## Finding the share of Pb replaced by Ge at which CdRh2Pb3 (Fmm2) reaches a target volume per atom

We look for the share of Pb replaced by Ge at which CdRh2Pb3 (Fmm2) has a volume per atom of 20.66 Å³. A difference of 0.30 Å³ is allowed. The runs use PBE in VASP 6.6.1. The available settings are 0, 33.3, 66.7 and 100 %. Runs at any other setting are not possible.

We start at 66.7 %. The result is 18.73 Å³. This lies below the target. A second run at 0 % shows the direction. It gives 22.07 Å³. We draw a straight line through the last two results. It meets the target near 28 %. We run at 33.3 %, the closest setting, and get 20.72 Å³. This meets the target. The search is over after three runs.